Using LAMMPS 22 Jul 2025 with rigid-ion Morse, we determined which pressure brings the mean nearest-neighbour distance of BaZrAl2O6 (P2_1/c) to 1.8272 Å, allowing a deviation of 0.0010 Å. Runs are available at 0, 2.5, 5 and 10 GPa and at no other settings.

We began at 0 GPa, which yields 1.8391 Å. The current value is too high. As pressure usually brings the atoms closer together, the appropriate next setting is 2.5 GPa, and this yields 1.8315 Å. A straight line through the last two runs reaches the target at about 3.9 GPa. The nearest available setting is 5 GPa, which gives 1.8247 Å. The search ends without a setting inside the tolerance. The results for 2.5 GPa and 5 GPa, which are neighbours in the list of available settings, bracket the target of 1.8272 Å. The nearer result is that for 5 GPa, namely 1.8247 Å, and a straight line between the two would meet the target at about 4.1 GPa.